Search among crystals of space group I-4 for a target volume per atom

Among 17 crystals of space group I-4, a crystal is sought whose volume per atom is 11.8 Å³, within 0.8 Å³. Each candidate is calculated in turn with PET-MAD-S 1.6, using UPET 0.3.1.

The mean atomic mass is already known for each candidate and is listed below.

```
candidate   mean atomic mass (u)
MgZnSnSe4                   74.9
ZnCdSn2As4                  89.4
ZnAlGaSe4                   68.3
ZnBeSn2As4                  76.4
Al2CdTe4                    96.7
YTlGe2N4                    61.8
YV2InO8                     36.1
MgGeSn2N4                   48.8
ZnIn2Te4                   115.1
ZnCu2SiS4                   43.6
Zn2GeSnAs4                  77.7
AlGa4Sb5                    91.5
Cd2GeSnAs4                  89.5
Zr5SiN8                     42.6
AlGaCdTe4                  102.8
CaMgTe2Se8                  79.3
MgCdGe2P4                   50.7
```

Among crystals of space group I-4, a higher mean atomic mass has in earlier results mostly gone with a larger volume per atom. The search makes use of this. The calculation for YTlGe2N4, the first candidate, gives a volume per atom of 14.3 Å³. The value lies above the target. The next candidate has a lower mean atomic mass: MgCdGe2P4, at 50.7 u, which gives 22.3 Å³. With MgCdGe2P4, the value moved the wrong way, despite the guide. The mean atomic mass does not account for everything, and further candidates are calculated. As the value is above the target, YV2InO8 is tried next, having a lower mean atomic mass (36.1 u). It yields 11.4 Å³. The calculation for YV2InO8 gives 11.4 Å³, which meets the target after three runs.